# Picking out one of the films with (001) faces that contain oxygen by its electron affinity

Among 8 films with (001) faces that contain oxygen, I'm looking for one whose electron affinity comes to 4.61 eV, within 0.10 eV. Method: WC in SIESTA, one candidate per run. The crystal structures were relaxed with PBEsol beforehand. Earlier calculations give the band gap of every candidate, listed below.

| candidate | crystal structure | film | band gap (eV) |
|---|---|---|---|
| TiO2(001) | I4_1/amd | 12.0 Å | 1.341 |
| MgTaNbO6(001) | P-42_1m | 9.2 Å | 1.786 |
| HfGeO4(001) | P2/c | 4.9 Å | 2.594 |
| LaScO3(001) | Pnma | 11.3 Å | 3.636 |
| SrWO4(001) | I4_1/a | 5.9 Å | 4.484 |
| SiGeN2O(001) | P2_1 | 9.6 Å | 2.721 |
| CdSe2O5(001) | C2/c | 13.1 Å | 3.010 |
| BaLa2HfO6(001) | P2_1/c | 13.1 Å | 3.249 |

Guide for the choice: in earlier results for films with (001) faces that contain oxygen, those with a larger band gap mostly have a smaller electron affinity.

First candidate: CdSe2O5(001). Its electron affinity comes out at 3.56 eV. The result is below the target, so the next candidate should have a smaller band gap. HfGeO4(001) has 2.594 eV and comes out at 2.91 eV. Against the rule of thumb, HfGeO4(001) moved away from the target. Band gap is a guide, not the whole story. Since the result falls short of the target, the next candidate is TiO2(001), with a smaller band gap of 1.341 eV. Its result is 4.66 eV. So this crystal is the one, and no further candidates need checking.